Searching among crystals of space group I-4 for a wanted formation energy

In this part I wanted to find out which of 10 crystals of space group I-4 has a formation energy of -0.922 eV/atom, within 0.100 eV/atom. I calculated the formation energy for one candidate at a time with PBEsol in VASP 6.6.1. For each candidate, the volume per atom is known from earlier calculations, as shown in the following table.

```
candidate,volume per atom (Å³)
Si5GeN8,9.9
LaScAlInO6,11.4
MgAl2GeN4,11.1
HfSi2GeO8,9.3
BaCdWMoO8,14.3
MgZnCd2S4,22.7
BaSrHfSnO6,13.8
MgCdPb2P4,26.4
InCu2BS4,17.1
CdGePbTe4,35.8
```

Earlier results for crystals of space group I-4 show that those with a larger volume per atom mostly have a higher formation energy. I used this to guide my choice.

1. For HfSi2GeO8, the first candidate, I got a formation energy of -2.598 eV/atom.
2. To bring the result up, I went to MgZnCd2S4, which has a larger volume per atom (22.7 Å³). Its result was -0.862 eV/atom.

So this is the crystal I was searching for, and I stopped at this point.